**Selecting a crystal by longitudinal speed of sound from a set of crystals of space group Pmm2**

We want to find, among 10 crystals of space group Pmm2, a crystal with a longitudinal speed of sound of 3.2 km/s, allowing 0.2 km/s either way. The longitudinal speed of sound is calculated one candidate after another with PET-MAD-S 1.6 in UPET.

For each candidate, the mean nearest-neighbour distance has been calculated before, and we gather these values in the table below.

| candidate | mean nearest-neighbour distance (Å) |
|---|---|
| TlCdAg2 | 2.971 |
| Al3Ga3AsP5 | 2.372 |
| AlGaInAsP2 | 2.414 |
| NbVN2 | 2.137 |
| TiMoN2 | 2.150 |
| ZrHf3CN3 | 2.267 |
| GaCu6Sn | 2.578 |
| Al2In2SbAs3 | 2.548 |
| Y2ScZn8In | 2.678 |
| Al3GaBiSb3 | 2.683 |

For crystals of space group Pmm2, earlier results indicate that mean nearest-neighbour distance and longitudinal speed of sound mostly run against each other. A larger mean nearest-neighbour distance tends to mean a smaller value of longitudinal speed of sound, and we let this steer the search. Beginning with Al2In2SbAs3, we find 4.5 km/s. Since the result is too high, we choose Y2ScZn8In, whose mean nearest-neighbour distance of 2.678 Å is larger. The calculation gives 4.4 km/s. This is too high, so we turn to a crystal with a larger mean nearest-neighbour distance: TlCdAg2, whose mean nearest-neighbour distance is 2.971 Å. It gives 2.6 km/s. The value lies below the target, so the next candidate should have a smaller mean nearest-neighbour distance. We take Al3GaBiSb3, with 2.683 Å, and obtain 4.1 km/s. We now check whether any candidate remains worth computing. The results collected so far, interpreted through the rule that guided the search, indicate that the wanted crystal has a mean nearest-neighbour distance between 2.683 Å and 2.971 Å. Among the untried candidates there is none with a mean nearest-neighbour distance in that range, so the search for 3.2 km/s ends here after four runs. The closest value we reached was 2.6 km/s, belonging to TlCdAg2.